We look for the strain along [0001] under uniaxial stress at which AlGa2InO6 (R3) has a minimum direct gap of 2.858 eV. A result within 0.010 eV of this counts as a match. All runs use PBEsol in Quantum ESPRESSO. We cannot choose any setting we like here. The only ones we can run are -3, -1.5, 0, +1.5 and +3 %.

The search starts at +3 %, where the result is 2.568 eV. A value that is too low at an extreme setting narrows the search a good deal: only the settings on one side are left. Following this, we move on to +1.5 %. The calculation gives 2.671 eV. A straight line through the last two runs reaches the target at about −1.2 %. The nearest setting available is −1.5 %, and it gives 2.818 eV. A linear estimate from the last two runs puts the target at about −2.3 %. The nearest setting we can use is −3 %, which gives 2.856 eV. This is within the tolerance, so we stop. In total the search needed four runs.

For reference, here are all the runs from this example, listed in the order they were made.

```
strain (%)  minimum direct gap (eV)
3                             2.568
1.5                           2.671
−1.5                          2.818
−3                            2.856
```